**Crystals that contain aluminium: search for a given effective electron mass**

To find which of 9 crystals that contain aluminium reaches an effective electron mass of 0.35 mₑ within 0.01 mₑ, we ran PBE+D3(BJ) calculations in CP2K, one candidate at a time.

The band gap of each candidate was already known from earlier calculations and is listed below.

```
candidate	structure	band gap (eV)
Al4As3P	I-42m	1.44
AlGa2P3	P6_3mc	1.45
AlGaInP3	Imm2	1.47
Al2O3	R-3	5.83
Al2In2SbAs2P	Pmm2	0.54
Al5Sb3As2	I-4m2	0.91
GaAlSb2	R3m	0.34
AlGa2N3	P6_3mc	2.42
AlIn2P3	I-4m2	1.28
```

We used a trend from earlier results for crystals that contain aluminium: those with a larger band gap mostly have a larger effective electron mass. The search began with Al5Sb3As2. Its effective electron mass was 0.15 mₑ. The result fell short of the target, so we went to AlGa2N3, whose band gap of 2.42 eV is larger. It gave 0.22 mₑ. A linear estimate gave about 5.22 eV for the band gap. The closest candidate left was Al2O3, with 5.83 eV, and it came out at 0.40 mₑ. After three runs, the search was stopped. The earlier results and the search rule pointed to a band gap between 2.42 eV and 5.83 eV for a target of 0.35 mₑ. No untried candidate lay in that interval, and the nearest value found was 0.40 mₑ, for Al2O3.